Finding the biaxial strain in the (010) plane at which PdPt3Si3Ge (Pm) reaches the wanted mean nearest-neighbour distance

Using rev-vdW-DF2 in CP2K, we search for the biaxial strain in the (010) plane at which the mean nearest-neighbour distance of PdPt3Si3Ge (Pm) equals 2.4549 Å within 0.0005 Å. Runs are possible only at -0.5, 0, +0.5 and +1 %.

Starting at -0.5 % gives 2.4460 Å. It is known that stretching a crystal usually moves its atoms apart. With the value too low, the next setting is 0 %, and it gives 2.4489 Å. By a straight line through the last two points, the target lies near +1.03 %. At +1 %, the closest available, the result is 2.4551 Å. The target, 2.4549 Å, is met within tolerance. Search complete.